Among 11 crystals that contain zirconium, the aim is a maximum zone-centre phonon frequency without LO shift of 312.8 cm⁻¹ (tolerance 4.0 cm⁻¹). Candidates are calculated one by one using PBE+D3(BJ) in GPAW.

Previous calculations provide the following values of mean nearest-neighbour distance for the candidates:

| candidate | structure | mean nearest-neighbour distance (Å) |
|---|---|---|
| ZrSeS | P3m1 | 2.59 |
| ZrHf2Se6 | P-3m1 | 2.67 |
| Zr2Se3S | P3m1 | 2.64 |
| ZrSe2 | CdI2 type | 2.68 |
| ZrGeTe | P4/nmm | 2.84 |
| ZrPtS4 | P3m1 | 2.47 |
| ZrPI | P3m1 | 2.69 |
| ZrPtSe4 | P-3m1 | 2.60 |
| ZrSnS4 | P2/m | 2.55 |
| ZrSiTe | P4/nmm | 2.76 |
| ZrSnS4 | P-3m1 | 2.57 |

The choice of the next candidate follows a trend seen in earlier results for crystals that contain zirconium: a larger mean nearest-neighbour distance mostly accompanies a lower maximum zone-centre phonon frequency without LO shift.

For ZrSnS4 (P-3m1), the first candidate, the maximum zone-centre phonon frequency without LO shift comes out as 354.3 cm⁻¹. Too high: the next candidate needs a larger mean nearest-neighbour distance. ZrHf2Se6, at 2.67 Å, yields 260.6 cm⁻¹. A straight line through the last two results puts the target at a mean nearest-neighbour distance of about 2.61 Å. Of the remaining candidates, ZrPtSe4 comes nearest (2.60 Å) and gives 259.0 cm⁻¹. Contrary to the expected trend, ZrPtSe4 moves the result away from the target. The mean nearest-neighbour distance is clearly not the whole story. Since the value lies below the target, we choose ZrSeS, a crystal with a smaller mean nearest-neighbour distance (2.59 Å). It returns 309.7 cm⁻¹. No further candidates need to be examined, since this crystal meets the tolerance.